I searched for the biaxial strain in the (001) plane that gives NbAlFe2 (Heusler) a minimum optical phonon frequency of 228.3 cm⁻¹, accepting a deviation of 0.8 cm⁻¹. All runs used PBE with VASP. The available settings are limited to -1.5, -0.75, 0, +0.75 and +1.5 %, so the answer has to be taken from among these.

At +0.75 %, the calculation gives 222.3 cm⁻¹. This falls short of the target. To find out which direction raises it, a second run at -0.75 % was made, giving 230.5 cm⁻¹. Linearly, the target would be reached at about -0.35 %. The nearest setting available is 0 %, and it yields 228.4 cm⁻¹. This lies within the tolerance, so the search ends here.